For Sr2HfRuO6 (C2/m), the question is at which biaxial strain in the (100) plane the mean nearest-neighbour distance reaches 2.136 Å, within 0.001 Å. Calculations with MACE-MPA-0 in MACE 0.3.16 answer it one run at a time. It helps to keep in mind that the calculations cover just -1, -0.5, 0, +0.5 and +1 %, and nothing beyond these settings.

We begin at 0 %, which gives 2.132 Å. It is known that stretching a crystal usually moves its atoms apart. Because the result obtained so far is too low, the next run uses +0.5 %, and it yields 2.136 Å. The value now falls within the accepted range around the target, so the search is complete after two runs.